# Tuning the Debye temperature of Ag5Hg4 (I4/mmm) by share of Ag replaced by Pd

At which share of Ag replaced by Pd does the Debye temperature of Ag5Hg4 (I4/mmm) come to 157.97 K, to within 3.00 K? This question is addressed through MACE-MPA-0 calculations carried out in MACE 0.3.16. It should be noted that results can be obtained only at 20, 60, 80 and 100 %.

The initial run was made at 20 % and produced 123.38 K. The starting setting was the most extreme one available. Its value fell short of the target. Settings on the far side do not exist, so the search moved the other way. With 80 %, the value is 169.84 K. On a straight-line estimate through the last two results, the target lies at about 65 %. The next run was therefore made at 60 %, the nearest possible setting, and gave 156.18 K. The tolerance is met, and the search is accordingly closed.

The runs described above are listed below in the order in which they were carried out.

| share replaced (%) | elastic Debye temperature (K) |
|---|---|
| 20 | 123.38 |
| 80 | 169.84 |
| 60 | 156.18 |